# Search among crystals that contain scandium for a target band gap

This search determines which of 9 crystals that contain scandium reaches a band gap of 2.84 eV within 0.20 eV. The band gap is obtained with optB88-vdW in VASP, for one candidate per run. Prior to these calculations, all structures were relaxed with PBE.

Known values of mean atomic mass for all candidates:

```
candidate,structure,mean atomic mass (u)
Sc5InN6,C2/m,35
SrScCu10,P6/mmm,64
Sc4Zr3O12,R-3,34
KScZn2F8,Cm,31
ScVSi2,Pmn2_1,38
Sc3PbC,Pm-3m,71
Y2ScAl2In3N8,Cmm2,46
Y2Sc2AlIn3N8,P2,47
Sc5Ru3,P6_3/mcm,66
```

Selection rule, valid for crystals that contain scandium: a higher mean atomic mass mostly indicates a smaller band gap, according to earlier results.

For Y2ScAl2In3N8, the first crystal calculated, the band gap comes out as 0.25 eV. The value is too low. KScZn2F8, with its lower mean atomic mass of 31 u, is calculated next and yields 4.16 eV. Assuming a linear relation between the last two points gives 36 u. The remaining candidate closest to this in mean atomic mass is Sc5InN6 (35 u). Its value is 0.58 eV. The two most recent results, on a straight line, reach the target at a mean atomic mass of approximately 32 u. Calculated next: Sc4Zr3O12 (34 u), with 3.89 eV. Outcome: no match. Expected range of mean atomic mass, derived from the results so far and the search rule: 34 u to 35 u. Untried candidates within this range: none. Closest computed value: 3.89 eV, for Sc4Zr3O12. Runs performed: four runs.